Among 11 films that contain selenium, the search is for one with an ionisation energy of 4.264 eV within 0.050 eV, using r2SCAN calculations in VASP, one candidate at a time. Before these calculations, all structures were relaxed with PBEsol. From earlier calculations, the band gaps of the candidates are as follows.

\begin{tabular}{lrrr}
\hline
candidate & crystal structure & film & band gap (eV) \\
\hline
SnPbSeS(11-20) & R3m & 6.3 Å & 0.4 \\
Cd5TeSe2S2(100) & Imm2 & 8.6 Å & 2.0 \\
Mg3Se2S(100) & I-4m2 & 6.2 Å & 3.2 \\
ScCuSe2(110) & I-42d & 8.0 Å & 1.0 \\
Hf2SeO3(001) & – & 10 Å, Se at the surface & 2.6 \\
SnSeS(110) & I4\_1md & 10.6 Å & 0.8 \\
Hg5Se4S(11-20) & R3m & 8.6 Å & 0.8 \\
Sb4Te5Se(010) & Cm & 8.5 Å & 0.9 \\
Pb5TeSe4(11-20) & R-3m & 8.7 Å & 1.2 \\
MgCd4Te3Se2(100) & I-4m2 & 6.7 Å & 1.8 \\
TeSe5(100) & C2 & 21.1 Å & 0.6 \\
\hline
\end{tabular}

For films that contain selenium, earlier results point to a link: a larger band gap usually comes with a higher ionisation energy. The search uses this as a guide.

For Mg3Se2S(100), the first candidate, the ionisation energy comes out as 6.122 eV. The value lies above the target, so the search turns to a smaller band gap and takes TeSe5(100), at 0.6 eV. This gives 5.667 eV. Since the result is above the target, the next candidate has a smaller band gap. The choice is SnPbSeS(11-20) (0.4 eV), which gives 4.292 eV. Thus the crystal being looked for is found after three runs.